Screening crystals that contain oxygen for a target minimum direct gap

Using VASP 6.6.1 with G0W0@PBE, 11 crystals that contain oxygen are screened one at a time for a minimum direct gap of 5.54 eV, within 0.20 eV. All geometries come from an earlier relaxation with PBEsol. Each candidate's mean atomic mass is available beforehand, as listed here.

```
candidate   structure  mean atomic mass (u)
CdMoSiO6         P312                  36.9
YAlO3            R-3c                  32.8
TaSbO5             Pm                  54.7
Y2O3            P-3m1                  45.2
NaTlO2           R-3m                  64.8
Si2CO6             C2                  18.2
NaYGe2O6       P4/mmm                  35.3
TiO2             C2/m                  26.6
SiGeO4            I-4                  27.5
BaSrHfPbO6      F-43m                  70.7
Tl3SbO3           R3m                 111.8
```

Among crystals that contain oxygen, a higher mean atomic mass has mostly gone with a smaller minimum direct gap in earlier results, and the search uses this as a guide. First up is BaSrHfPbO6, at 3.51 eV. That is too low, so a crystal with a lower mean atomic mass is next: Y2O3, with a mean atomic mass of 45.2 u. It gives 6.08 eV. Linear estimate from the last two results: a mean atomic mass of about 50.6 u. The closest candidate left is TaSbO5, at 54.7 u, which yields 3.75 eV. After three runs, the search ends without a candidate. The guiding rule and the data collected place the required mean atomic mass between 45.2 u and 54.7 u, and no remaining untried candidate lies there. Closest result: Y2O3, with 6.08 eV.